**Locating a wanted elastic constant C11 among crystals of space group R-3c**

The aim is to identify, among 11 crystals of space group R-3c, one with an elastic constant C11 of 218.2 GPa within 7.0 GPa, and to this end the candidates are calculated one at a time with PBEsol in the unnamed code. Previous calculations supply the mean nearest-neighbour distance of all candidates considered here, which are listed in the following table.

\begin{tabular}{lr}
\hline
candidate & mean nearest-neighbour distance (Å) \\
\hline
LiTaO3 & 1.971 \\
Cs6Br3ClO & 3.104 \\
Gd2O3 & 2.262 \\
NaBiO3 & 2.145 \\
Ni2CuSn3 & 2.530 \\
Zr3O2 & 2.239 \\
Zr3C2 & 2.300 \\
Ga2O3 & 1.931 \\
In2O3 & 2.131 \\
Lu2O3 & 2.173 \\
LiNbO3 & 1.970 \\
\hline
\end{tabular}

Earlier results for crystals of space group R-3c show that those with a larger mean nearest-neighbour distance mostly have a lower elastic constant C11, and this trend guides the choice of candidates.

1. For the first candidate, Zr3O2, the result is 344.5 GPa.
2. Since this is too high, a crystal with a larger mean nearest-neighbour distance is taken next: Ni2CuSn3, with a mean nearest-neighbour distance of 2.530 Å, which gives 162.9 GPa.
3. Since this is too low, a crystal with a smaller mean nearest-neighbour distance is taken next: Zr3C2, with a mean nearest-neighbour distance of 2.300 Å, which gives 285.2 GPa.

Across the three runs carried out, no crystal met the requirement. The guiding rule and the values already obtained indicate that the desired mean nearest-neighbour distance should lie between 2.300 Å and 2.530 Å, and because none of the untried candidates falls inside these bounds, the search was brought to an end. The nearest value was found for Ni2CuSn3, namely 162.9 GPa.